# Finding the pressure at which Sr2HfSnO6 (P4/m) reaches a target minimum direct gap

The task is to find the pressure at which Sr2HfSnO6 (P4/m) has a minimum direct gap of 4.591 eV, to within 0.030 eV. Calculations with PBEsol, performed in Quantum ESPRESSO, provide the answer. Calculations can be carried out only at the following settings: 0, 4, 8 and 12 GPa.

The run at 0 GPa serves as a starting point and gives 3.983 eV. An extreme setting was tried first. Its result falls short of the target, which leaves settings on one side only. Next: 8 GPa, with 4.419 eV. According to a straight line through the last two points, the target lies at roughly 11.2 GPa. At 12 GPa, the nearest available setting, the value is 4.607 eV. Since this is within the tolerance, the search is complete.